Search over pressure for the target change in volume per atom of ZrGeO4 (Cmmm)

At which pressure does the change in volume per atom of ZrGeO4 (Cmmm) reach −1.52 %, within 0.10 %? We answer this with PW91 calculations in Quantum ESPRESSO 7.5. The search is limited to the settings 1.5, 3, 4.5 and 6 GPa.

Starting at 1.5 GPa, the calculation gives −0.74 %. The first run uses a setting at the end of the available range and gives a value that is too high. Only settings on one side remain, so the next run uses 4.5 GPa, which gives −2.13 %.

A straight line through the last two runs reaches the target at about 3.2 GPa. The nearest available setting is 3 GPa, which gives −1.45 %. With the result inside the tolerance around the target of −1.52 %, the search finishes after three runs.